Here the question was which of 11 crystals that contain barium reaches a minimum direct gap of 1.065 eV, to within 0.200 eV. The candidates were done one after another with HSE06 in VASP 6.6.1. Before these calculations, the structures were relaxed with r2SCAN, which is a different method from the one used for the values here.

The mean atomic mass of every candidate was known beforehand. Here it is:

| candidate | structure | mean atomic mass (u) |
|---|---|---|
| BaSe3 | Cmcm | 93.6 |
| BaSrHf2O6 | Fm-3m | 67.8 |
| Ba4Y2ScAlSe10 | Cm | 88.3 |
| Ba3HfGeO7 | I4mm | 64.6 |
| BaZrS3 | Pnma | 64.9 |
| BaZrTe3 | Pnma | 122.3 |
| BaWSe4 | I4_1/a | 106.2 |
| BaMg2N2 | P-3m1 | 42.8 |
| BaSn2PbO6 | Pmm2 | 67.8 |
| Ba2TaInO6 | Fm-3m | 66.6 |
| BaMg2Bi2 | P-3m1 | 120.8 |

A helpful pattern from earlier work on crystals that contain barium is that those with a higher mean atomic mass mostly have a smaller minimum direct gap. We can use that to decide which candidate to try.

I started with BaZrS3, which gives 1.598 eV.

The result is above the target. I therefore moved to a crystal with a higher mean atomic mass, namely BaSrHf2O6 (67.8 u), which gives 5.219 eV.

This time the rule of thumb failed: BaSrHf2O6 ended up further from the target. Clearly there is more to it than the mean atomic mass, but the search continues. Since that is too high, we choose BaZrTe3, with a higher mean atomic mass of 122.3 u, and obtain 0.364 eV.

From a linear estimate based on the last two results, a mean atomic mass of about 114.4 u is needed. Among the remaining crystals BaMg2Bi2, at 120.8 u, is nearest to that. It gives 1.047 eV.

That is close enough to 1.065 eV, so the search stops with this crystal.